We now seek, among 10 crystals that contain tin, a crystal with a band gap of 1.8 eV, allowing 0.1 eV. The band gap is obtained with r2SCAN+rVV10 in the unnamed plane-wave code for one candidate after another.

Before any calculation, we have the mean atomic mass of each candidate, as listed below.

| candidate | mean atomic mass (u) |
|---|---|
| Cu2ZnSnS4 (I-42m) | 54.9 |
| ZrSn2O4 (I-4) | 56.1 |
| CsSnI3 (P4/mbm) | 126.5 |
| CsSnBr3 (Pm-3m) | 98.3 |
| SnO2 (P6_3mc) | 50.2 |
| SnSe2 (2H-MoS2 type) | 92.2 |
| SrSnO3 (Pm-3m) | 50.9 |
| ZrSnI6 (R-3) | 121.4 |
| SnO2 (P4_2/mnm) | 50.2 |
| SnS (GeS type) | 75.4 |

Earlier results for crystals that contain tin show that those with a higher mean atomic mass mostly have a smaller band gap. This guides the choice of the next candidate.

The search starts with Cu2ZnSnS4. Its band gap is 0.3 eV. Since the value is too low, the next candidate is SnO2 (P4_2/mnm), with a lower mean atomic mass of 50.2 u. Its result is 1.8 eV. The calculation for SnO2 (P4_2/mnm) gives 1.8 eV, which meets the target. In all, two runs were needed.